Selection of a crystal from crystals that contain indium for a set formation energy

Among 9 crystals that contain indium, a crystal with a formation energy of -0.4437 eV/atom, to within 0.0700 eV/atom, was sought. Candidates were calculated one after another with SevenNet-0+D3(BJ), using SevenNet.

Earlier calculations had already provided the mean nearest-neighbour distance for each candidate, as shown below.

```
candidate	structure	mean nearest-neighbour distance (Å)
In2AsP	R3m	2.567
Al2GaIn4P7	R3m	2.431
AlGa3In2As6	P3m1	2.485
Ga2InBiO6	P-3m1	2.029
MgAlInO4	Imma	1.988
Al2GaInN4	P-42m	1.951
ScGa6InN8	R-3m	2.141
Cs2AlInBrCl5	I4mm	2.719
AlGaIn2O6	P-6m2	1.973
```

In earlier results for crystals that contain indium, crystals whose mean nearest-neighbour distance was larger mostly also had a higher formation energy. Candidates were chosen with this in mind.

The search began with AlGa3In2As6, which gave a formation energy of -0.2640 eV/atom. Being too high, the result led to the choice of Al2GaIn4P7, a crystal with a smaller mean nearest-neighbour distance of 2.431 Å, which yielded -0.2949 eV/atom. A straight line through the last two results put the target at a mean nearest-neighbour distance of about 2.171 Å. Of the candidates left, ScGa6InN8 came nearest, at 2.141 Å, and it gave -0.4043 eV/atom. The value agreed with the target of -0.4437 eV/atom, so this crystal was taken as the one sought.